The biaxial strain in the (110) plane is varied until the in-plane stress of NbTl3Se4 (I-43m) equals −0.3 GPa to within 0.1 GPa. Each run is a calculation with PBE in VASP. Runs can be carried out at -2, -1, +1 and +2 % only.

Starting at +2 %, the value obtained is 0.4 GPa.

With the value too high, the relation that more stretching needs more tensile stress determines the side on which to continue. The run at +1 % returns 0.2 GPa.

The last step went in the right direction but not far enough, so the next run is made further on, at −2 %. It gives −0.6 GPa.

The straight line through the two latest results crosses the target at about −0.9 %. Accordingly, the next run is made at −1 %, the closest available setting. It gives −0.3 GPa.

This is sufficiently close to −0.3 GPa, and the search concludes at this point.